The search looks among 13 germanium-doped crystals for one with a change in volume per atom of 1.6 %, within 0.1 %. Each candidate is calculated in turn with PBEsol in the unnamed code.

Earlier calculations give the distance to the site's neighbours of each candidate. The table below lists them.

```
candidate   crystal structure                      defect  mean distance to neighbours (Å)
In7Sb3As4                  C2  Ge-doped, cell of 28 atoms                           2.6237
MgCu2SiSe4             Pmn2_1  Ge-doped, cell of 32 atoms                           2.3956
MgAl2O4                spinel  Ge-doped, cell of 56 atoms                           2.0686
TiTa2Si2               P4/mbm  Ge-doped, cell of 30 atoms                           2.6178
TiAl2                I4_1/amd  Ge-doped, cell of 24 atoms                           2.8220
AlBiO3                    R3c  Ge-doped, cell of 40 atoms                           1.9056
InSn                CsCl type  Ge-doped, cell of 32 atoms                           3.0392
Al4As3P                  Amm2  Ge-doped, cell of 64 atoms                           2.4417
AlGaSbAs                 Pmm2  Ge-doped, cell of 32 atoms                           2.4628
GaCuTe2                 I-42d  Ge-doped, cell of 32 atoms                           2.7434
Na3InP2O8                C2/m  Ge-doped, cell of 56 atoms                           1.7533
ZnSb                     Pbca  Ge-doped, cell of 32 atoms                           2.5446
AlCu                     C2/m  Ge-doped, cell of 30 atoms                           2.7284
```

Earlier results for germanium-doped crystals suggest a rule. A larger distance to the site's neighbours mostly comes with a smaller change in volume per atom. Candidates were chosen with this in mind.

The search starts with Ge-doped AlBiO3. The result is 0.5 %. This lies below the target. A smaller distance to the site's neighbours is needed. Ge-doped Na3InP2O8 has 1.7533 Å and gives 1.6 %. This crystal is therefore the one sought.